For Zr3Si3N8 (R3), we look for the biaxial strain in the (0001) plane at which the mean nearest-neighbour distance equals 1.813 Å within 0.001 Å. Each run uses PBEsol in Quantum ESPRESSO. The setting must come from the list -2.4, -1.2, 0, +1.2 and +2.4 %, as these are the only values at which a run is possible.

We begin at -2.4 % and obtain 1.801 Å. So far the value is too low. Given that stretching a crystal usually moves its atoms apart, the search turns to -1.2 %, where the calculation yields 1.805 Å.

A linear estimate from the last two runs places the target near +1.2 %. We run at +1.2 %, the closest available setting, and obtain 1.811 Å. From a linear estimate through the last two points, the target lies at about +2.0 %. At +2.4 %, the closest available setting, the calculation gives 1.813 Å. Here the result reaches the target of 1.813 Å within the tolerance, and the search ends.